The task is to find the pressure at which TiC (rock salt) has a density of 4.938 g/cm³, allowing a deviation of 0.008 g/cm³. To do so, we perform calculations with PET-OMat-S in UPET. It should be kept in mind that runs are possible at 0, 3, 6 and 9 GPa and at no other settings.

Our starting point is 0 GPa, which gives 4.874 g/cm³. The current value is too low. From physics we expect the following: pressure raises the density. Following this, we continue with 6 GPa and obtain 4.989 g/cm³. A straight line through the last two results reaches the target at about 3.3 GPa. The nearest available setting is 3 GPa, which gives 4.933 g/cm³. This is within the tolerance of the target, so the search ends here after three runs.